### Determination of the strain along [0001] under uniaxial stress at which FeRuBi2O6 (R3) attains a prescribed uniaxial stress

The strain along [0001] under uniaxial stress at which the uniaxial stress of FeRuBi2O6 (R3) attains -1.36 GPa, to within 0.10 GPa, is to be determined. For this purpose, calculations are carried out with r2SCAN using VASP. The settings open to calculation are restricted to -1.6, -0.8, +0.8 and +1.6 %.

The first run, at +0.8 %, gives 0.67 GPa.

The value obtained so far is too high. Since more stretching needs more tensile stress, the next run is made at -0.8 %, which gives -0.65 GPa.

From a straight line through the two most recent results, the target is expected at about -1.66 %. At -1.6 %, the closest setting available, -1.30 GPa is obtained.

This value lies within the tolerance of the target, so the search is concluded after three runs.